Which of 10 crystals that contain magnesium has a volume per atom of 22.3 Å³, within 0.8 Å³? We calculate the volume per atom for one candidate at a time, using MACE-MPA-0 in MACE 0.3.16. The mean atomic mass is already known for every candidate. It is listed below.

| candidate | mean atomic mass (u) |
|---|---|
| Mg2Al3GaO8 (Cm) | 23.4 |
| Mg3HgTe2S2 (P3m1) | 74.1 |
| Ca3MgCdO5 (Imm2) | 33.7 |
| Mg3Sn (P6_3/mmc) | 47.9 |
| Mg6CdS7 (R-3m) | 34.5 |
| MgHg4Te4Se (I-4) | 141.6 |
| EuMg2Sb2 (P-3m1) | 88.8 |
| Mg9ZnCd2O12 (C2/m) | 29.2 |
| MgGeO3 (R-3) | 29.0 |
| MgSb2O5 (Cmcm) | 43.5 |

A trend from earlier results guides the choice. Among crystals that contain magnesium, those whose mean atomic mass is higher mostly have a volume per atom that is larger.

1. We start the search with Mg3HgTe2S2 and obtain 29.4 Å³.
2. That is too high, so next we pick a crystal with a lower mean atomic mass: Mg3Sn, at 47.9 u. It gives 22.8 Å³.

The result lies within the tolerance, so we have found the crystal we wanted after two runs.